Adjustment of biaxial strain in the (001) plane to obtain a prescribed mean nearest-neighbour distance for Al3GaSb2As2 (Fmm2)

It is to be determined at which biaxial strain in the (001) plane the mean nearest-neighbour distance of Al3GaSb2As2 (Fmm2) reaches 2.558 Å, within 0.001 Å. This is answered by calculations with MACE-MPA-0 in MACE 0.3.16. Runs are possible at the following settings only: -0.8, 0, +0.8 and +1.6 %.

The first run is made at 0 % and gives 2.544 Å.

So far the result is too low. It is known that stretching a crystal usually moves its atoms apart. The search is therefore moved to +1.6 %, and 2.558 Å is obtained. The target is thereby met within the tolerance, so no further runs are made.